## Searching among indium-doped crystals for a wanted change in volume per atom

Among 13 indium-doped crystals, we look for one with a change in volume per atom of 1.381 %, to within 0.200 %. Calculations use LDA in VASP 6.6.1, one candidate per run. Earlier calculations give the following values of distance to the site's neighbours for the candidates:

```
candidate,crystal structure,defect,mean distance to neighbours (Å)
Si,I4_1/amd,"In-doped, cell of 48 atoms",2.75
Ge3TeSeS,P3m1,"In-doped, cell of 24 atoms",2.83
GaBP2,R3m,"In-doped, cell of 28 atoms",2.40
SnSiO4,Cmmm,"In-doped, cell of 24 atoms",2.09
SnO2,P4_2/mnm,"In-doped, +3% biaxial strain in the (001) plane, cell of 24 atoms",2.14
SiGe2Sn,P-4m2,"In-doped, cell of 32 atoms",2.56
NiSnSb2,R3m,"In-doped, cell of 28 atoms",2.99
MgZnSi2O6,R3,"In-doped, cell of 40 atoms",2.09
TiGeC2,P6_3mc,"In-doped, cell of 32 atoms",2.17
SiGeO4,Cmmm,"In-doped, cell of 24 atoms",2.04
NiSe,NiAs type,"In-doped, cell of 32 atoms",2.65
SiC,zinc blende,"In-doped, cell of 54 atoms",2.11
Al2AsP,P3m1,"In-doped, cell of 36 atoms",2.56
```

Among indium-doped crystals, a larger distance to the site's neighbours has mostly gone with a smaller change in volume per atom in earlier results, and this guides which candidate we try.

For In-doped NiSe, the first crystal calculated, the change in volume per atom is 3.760 %. The value is above the target. A larger distance to the site's neighbours is therefore sought, and In-doped NiSnSb2 (2.99 Å) is calculated next, giving -0.325 %. A linear estimate based on the last two results gives a distance to the site's neighbours of about 2.85 Å. The closest remaining candidate, In-doped Ge3TeSeS with 2.83 Å, gives 0.602 %. Following a straight line through the last two points, we look for a distance to the site's neighbours near 2.70 Å. That leads to In-doped Si (2.75 Å), with a result of 1.478 %. That matches the target within the tolerance. This crystal is the one we were looking for.